We look for the shear strain between [110] and [001] at which MgSe (rock salt) has a minimum direct gap of 2.32 eV. A deviation of up to 0.01 eV is accepted. Each run is a PBEsol calculation with VASP 6.6.1. Only the settings 0, +1.8, +3.6 and +5.4 % are available for runs.

Starting point: +5.4 %. This gives 2.22 eV.

Run one sat at the edge of the available settings. The value it gave was too low. So the search can only move one way from here. Next up is +3.6 %, which gives 2.32 eV.

That is close enough to 2.32 eV. We stop after two runs.